This section finds the pressure giving As2H2C9S2Cl2 (P-1) a lattice parameter b of 8.37 Å, within 0.03 Å, using rVV10 calculations in VASP 6.6.1. Runs exist for 0, 0.5, 1 and 2 GPa only. Other settings are not covered.

Run 1: 0 GPa, result 8.52 Å. The current value is too high. Since pressure usually shortens the lattice parameters, the next setting is 0.5 GPa, which gives 8.37 Å. This is within the tolerance, and the search ends.